# Control of the volume per atom of KNaNiF4 (I4mm) by the biaxial strain in the (110) plane

The task is to find the biaxial strain in the (110) plane at which KNaNiF4 (I4mm) has a volume per atom of 14.18 Å³, within 0.03 Å³, using PBE in VASP. Calculations are available only at the following settings: -2, -1, 0, +1 and +2 %.

A first run is made at -1 %. It gives 14.33 Å³. Because stretching a crystal usually gives it more volume and the value so far is too high, -2 % is the setting to try next. It gives 14.18 Å³. The target of 14.18 Å³ is thus met within the tolerance, and the search stops here.